# Tuning the distance to the site's neighbours of Fe5Co2Ni2Pt (P4mm) through the share of Fe replaced by Au

To find the share of Fe replaced by Au at which Fe5Co2Ni2Pt (P4mm) attains a distance to the site's neighbours of 2.514 Å, within 0.009 Å, we performed a series of PBEsol calculations with the unnamed plane-wave code. Since runs are possible only at 0, 5, 10 and 20 %, the answer is restricted to these values.

An initial calculation at 10 % yields 2.601 Å. The value is above the target, but a single point cannot reveal which way to move, so a further calculation at 5 % was performed. It gives 2.584 Å.

The direction of the last step was correct, but its size was insufficient. A run further along, at 0 %, gives 2.511 Å. The result is thus within the tolerance, and the search concluded after three runs in total. An interpolation between the calculated points places the exact value of 2.514 Å at approximately 0.21 %.